Screening crystals of space group P3m1 for a wanted effective electron mass

Question: which of 15 crystals of space group P3m1 has an effective electron mass of 0.461 mₑ, within 0.030 mₑ? The effective electron mass is calculated for one candidate at a time, with PBE in VASP 6.6.1. Known minimum direct gap values for the candidates, from earlier calculations:

```
candidate   minimum direct gap (eV)
SnC                            0.68
Si2GeSnO8                      2.87
Y3Sc2GaN6                      1.03
Al3In5N8                       0.34
MgZn2Se3                       1.39
Y2GaN3                         0.92
Al5GaSb6                       0.57
TiCdSbN                        0.80
HfTiSi2C4                      1.07
Al7InN8                        1.37
Hf2Si3C5                       1.17
Na3BiSbCl9                     2.79
Al3Ga2BP6                      0.61
Al2InP3                        1.75
ZrTiGeO6                       1.65
```

Among crystals of space group P3m1, a larger minimum direct gap mostly goes with a larger effective electron mass, according to earlier results. The choice follows this.

Beginning with HfTiSi2C4 gives 0.593 mₑ. To bring the value down, TiCdSbN is chosen (minimum direct gap 0.80 eV, smaller). Result: 0.459 mₑ. Match found. The search ends with this crystal.